**Search among crystals of three elements for a given mean nearest-neighbour distance**

The 12 crystals of three elements considered here are calculated one at a time with PBEsol+D3(BJ) in GPAW, until one gives a mean nearest-neighbour distance of 1.59 Å within 0.03 Å.

The following table gives the known mean atomic mass of every candidate.

```
candidate,structure,mean atomic mass (u)
B4PN3,P-6m2,14.5
CaCdO2,P4/mmm,46.1
GaSbP2,P-4m2,63.4
Ba2SbI,P3m1,130.8
Ag2AuSb,P-6m2,133.6
Ga3AsP2,P3m1,57.7
GaAgSe2,I-42d,83.9
GaInO3,R-3,46.5
CdSnO2,I4mm,65.8
Ca2IN,R-3m,55.3
InBP2,R3m,46.9
Mg2TeSe,P-4m2,63.8
```

Earlier results for crystals of three elements show that those with a higher mean atomic mass mostly have a larger mean nearest-neighbour distance. This guides the choice of candidate. For Ca2IN, the first candidate, the mean nearest-neighbour distance comes out at 2.64 Å. With the result above the target, B4PN3 follows, having a mean atomic mass of 14.5 u, which is lower. Its result is 1.57 Å. As the value meets the target of 1.59 Å within the tolerance, the search ends with this crystal.